On the choice of pressure that gives ZrP (rock salt) a desired lattice parameter a

The question here is at which pressure the lattice parameter a of ZrP (rock salt) reaches 5.23 Å, within 0.01 Å, and calculations with r2SCAN in VASP 6.6.1 are used to answer it. Only the settings 0, 2.5, 5 and 7.5 GPa are open to calculation, which means that the value in question has to be located within this fixed set.

Starting at 0 GPa, one obtains 5.29 Å. It is known that pressure usually shortens the lattice parameters. With the current value too high, this fixes the side on which the search must continue, and the run with 2.5 GPa returned 5.26 Å. Taking the last two results as lying on a straight line gives an estimate of about 5.0 GPa for the target. The closest setting available is 5 GPa, where the calculation gives 5.23 Å. This lies within the tolerance, and the search ends here.